Goal: a band gap of 2.813 eV for SnO2 (Pbcn), within 0.020 eV, by adjusting the biaxial strain in the (001) plane. Calculations: TASK, GPAW. I used structures that had already been relaxed with r2SCAN. The only settings available for runs are 0, +0.8, +1.6 and +2.4 %.

I began with +0.8 % and got 2.914 eV.
Too high so far. With only one point the direction is unclear, so the second run is at 0 %, giving 3.009 eV.
By a straight line through the two latest results the target lies at about +1.65 %. At +1.6 %, the closest available, I get 2.801 eV.
That is close enough to 2.813 eV, so I ended the search here.